The aim is to find the thickness of a film with (11-20) faces at which Mg3TeSeS (P3m1) attains an electron affinity of 3.202 eV (tolerance 0.010 eV). Calculations with PBEsol in VASP 6.6.1 are used to answer this. Results can be obtained at 4.2, 6.4, 8.5 and 10.6 Å. Intermediate or additional settings are not available.

A first calculation is made at 10.6 Å, with the result 3.451 eV. An extreme setting was used for the first run, and the resulting value exceeded the target. The remaining settings all lie on one side of it. Of these, 6.4 Å came next and gave 3.302 eV. The last step went in the right direction but not far enough, so 4.2 Å is tried next. It gives 3.208 eV. The value is sufficiently close to the target of 3.202 eV, and the search is complete after three runs.